Target: an electron affinity of 3.95 eV, within 0.05 eV. Candidates: 14 films with (11-20) faces. Each is calculated in turn with HSEsol in VASP 6.6.1. The structures used here are PBE relaxations. Known values of the band gap, from earlier calculations:

| candidate | crystal structure | film | band gap (eV) |
|---|---|---|---|
| MgZnSeS(11-20) | P3m1 | 4.1 Å | 4.1 |
| NaAuTe(11-20) | P6_3/mmc | 7.1 Å | 2.2 |
| Al2GaSbAs2(11-20) | P3m1 | 8.4 Å | 1.5 |
| Cd2TeSe(11-20) | P3m1 | 4.5 Å | 2.9 |
| SiGe(11-20) | P-3m1 | 5.9 Å, H-capped | 2.6 |
| ZnSnAs2(11-20) | P3m1 | 4.2 Å | 1.9 |
| B2SbAs(11-20) | P3m1 | 3.6 Å | 1.7 |
| SnPbTeS(11-20) | R3m | 6.6 Å | 0.8 |
| CdS(11-20) | NiAs type | 15.3 Å | 1.9 |
| BN(11-20) | wurtzite | 12.8 Å | 5.4 |
| CuAgCl2(11-20) | P3m1 | 3.9 Å | 3.0 |
| GeSn2Te2Se(11-20) | P3m1 | 4.3 Å | 1.4 |
| Al2PN(11-20) | P3m1 | 5.2 Å | 2.2 |
| Ge2SnTeSe2(11-20) | P3m1 | 4.1 Å | 1.5 |

Earlier results for films with (11-20) faces suggest that a larger band gap usually comes with a smaller electron affinity. The search uses this. The first candidate is Al2PN(11-20), with an electron affinity of 3.71 eV. That is too low, so the next candidate has a smaller band gap: B2SbAs(11-20), at 1.7 eV. It gives 4.11 eV. The result exceeds the target, so a crystal with a larger band gap follows. ZnSnAs2(11-20), with 1.9 eV, gives 3.92 eV. This is the crystal that was looked for, so the search ends.